The target is an in-plane stress of 1.839 GPa for WO2F2 (Pmc2_1), with a tolerance of 0.400 GPa. We vary the biaxial strain in the (100) plane and calculate each setting with rev-vdW-DF2 in VASP 6.6.1. We can run the calculation at -2, -1, +1 and +2 %, and at no other setting.

The first run, at +2 %, gives 2.850 GPa. The result so far is too high, and more stretching needs more tensile stress. On that basis the search continues with +1 %, which returns 1.720 GPa. This meets the target of 1.839 GPa within the tolerance, so no further runs are needed. An interpolation between the runs suggests that exactly 1.839 GPa lies at about +1.11 %.